**Finding the pressure at which Ca3SiO (Imma) attains a chosen shortest interatomic distance**

The aim here is to find at which pressure the shortest interatomic distance of Ca3SiO (Imma) comes to 2.333 Å, within 0.001 Å. I answer this with PBEsol calculations in the unnamed code. Calculations can be carried out only at the following settings: -2, -1, 0, 0.3, 0.7, 1.5, 3, 5, 7.5 and 10 GPa.

My first run used 0 GPa and gave a value of 2.336 Å. Given that pressure usually brings the atoms closer together, and that the value so far was too high, the appropriate next setting was 3 GPa. At this setting I found 2.302 Å. The last two runs, joined by a straight line, point to about 0.26 GPa. At 0.3 GPa, the closest available setting, I obtained 2.333 Å. This is close enough to 2.333 Å to fall within the tolerance, so no further runs were needed.